Using MACE-MPA-0 in MACE 0.3.16, the biaxial strain in the (110) plane was adjusted from run to run to bring the volume per atom of LaIn2Sn (P4/mmm) to 28.1 Å³, within 0.1 Å³. The available settings are limited to 0, +0.5, +1 and +1.5 %.

The first run, at 0 %, gives 27.5 Å³. The current value is too low, and stretching a crystal usually gives it more volume. The search therefore continued with +0.5 %, which produced 27.7 Å³. The last two runs, joined by a straight line, point to about +1.50 %. Taking the nearest available setting, +1.5 %, gives 28.1 Å³. This is within the tolerance of the target, so the search ends here.